Determination of the isotropic strain that yields a target shortest interatomic distance in Ge (diamond)

For Ge (diamond), the isotropic strain is sought at which the shortest interatomic distance comes to 2.507 Å, with a tolerance of 0.002 Å. The runs are r2SCAN calculations performed in the unnamed plane-wave code. Within the present scheme, calculations are possible exclusively at 0, +0.5, +1.5 and +2 %.

At +1.5 %, the first calculation yields 2.494 Å. The current value is too low. It is known that stretching the lattice lengthens the bonds. The search therefore moves to +2 %, which yields 2.506 Å. With this result inside the tolerance, the search ends.